## On the biaxial strain in the (010) plane required for a given in-plane stress in CoNiSiGe (Pmm2)

The aim is to find the biaxial strain in the (010) plane at which CoNiSiGe (Pmm2) has an in-plane stress of 3.176 GPa, to within 0.500 GPa. Calculations were carried out with AM05 in VASP. The setting may take the values -2.4, -1.2, +1.2 and +2.4 % and no others.

At +1.2 %, the initial calculation yields 2.169 GPa.

The result up to this point is too low. Given that more stretching needs more tensile stress, the setting +2.4 % is taken next, and it gives 3.339 GPa.

The result is within the tolerance, so no further runs are needed. The search required two runs in total.